Calculations with PBEsol in VASP 6.6.1 were run on one candidate at a time to find which of 12 crystals of space group C2 had a minimum direct gap of 0.6 eV, within 0.1 eV.

The following values of formation energy, one per candidate, came from earlier calculations.

| candidate | formation energy (eV/atom) |
|---|---|
| Ga3AsP2O12 | −1.99 |
| Ga3In2N5 | −0.36 |
| ZrTi2O6 | −3.09 |
| Al2GaIn2N5 | −0.71 |
| AlInCdTe2S2 | −0.55 |
| HfWO5 | −2.76 |
| TaNb3Ga4O16 | −2.46 |
| Ti4GeSnO12 | −2.53 |
| Al3InAs2P2 | −0.42 |
| Y2Sc2GaInN6 | −1.25 |
| LiAl4Cu3O8 | −2.15 |
| Ag2BiSbO4 | −0.83 |

Among crystals of space group C2, a higher formation energy had mostly gone with a smaller minimum direct gap in earlier results, and the choice was guided by this.

The first candidate was Ag2BiSbO4, with a minimum direct gap of 0.8 eV.

To bring the value down toward the target, Al2GaIn2N5 was taken next for its higher formation energy of −0.71 eV/atom. The result was 1.4 eV.

The result for Al2GaIn2N5 did not follow the rule of thumb and moved away from the target. Formation energy was evidently not all that mattered, and further candidates were calculated. Being too high, the value called for a crystal with a higher formation energy. Ga3In2N5, at −0.36 eV/atom, was chosen and gave 0.6 eV.

This crystal was accepted as the one sought, which ended the search.